## Screening of crystals that contain zirconium for a target Young's modulus

A Young's modulus of 182.12 GPa, within 7.00 GPa, is the target for a search among 11 crystals that contain zirconium. Each candidate is calculated in turn with PET-OMat-S in UPET 0.3.1.

Values of formation energy from earlier calculations are available for all candidates. They are given below.

```json
[
  {"candidate": "ZrSi", "structure": "rock salt", "formation energy (eV/atom)": -0.70},
  {"candidate": "Zr2Si3GeN8", "structure": "R-3m", "formation energy (eV/atom)": -0.79},
  {"candidate": "ZrHfSiGeS2", "structure": "P-4m2", "formation energy (eV/atom)": -1.14},
  {"candidate": "Zr4NbCrN6", "structure": "P-3m1", "formation energy (eV/atom)": -1.43},
  {"candidate": "ZrTi2VSi4", "structure": "Pmmm", "formation energy (eV/atom)": -0.44},
  {"candidate": "CeZrNi4", "structure": "F-43m", "formation energy (eV/atom)": -0.35},
  {"candidate": "ZrHf2WN4", "structure": "P2/m", "formation energy (eV/atom)": -1.35},
  {"candidate": "ZrNb3Mo2C3", "structure": "P3m1", "formation energy (eV/atom)": -0.40},
  {"candidate": "ZrAl2Sn", "structure": "Pmm2", "formation energy (eV/atom)": -0.18},
  {"candidate": "ScZrMnCo", "structure": "P4mm", "formation energy (eV/atom)": -0.18},
  {"candidate": "Zr3V2MoSi3", "structure": "Amm2", "formation energy (eV/atom)": -0.67}
]
```

For crystals that contain zirconium, earlier results indicate that the Young's modulus is mostly lower where the formation energy is higher. Candidates are chosen accordingly. A value of 325.51 GPa is calculated for the first candidate, Zr4NbCrN6. As the last value lies above the target, ZrSi, with a higher formation energy of -0.70 eV/atom, follows. It yields 110.57 GPa. By linear estimate, the target corresponds to a formation energy of about -0.94 eV/atom. The next candidate is therefore Zr2Si3GeN8, whose formation energy is -0.79 eV/atom. It gives 183.42 GPa. This is the crystal that was looked for. The search is concluded after three runs.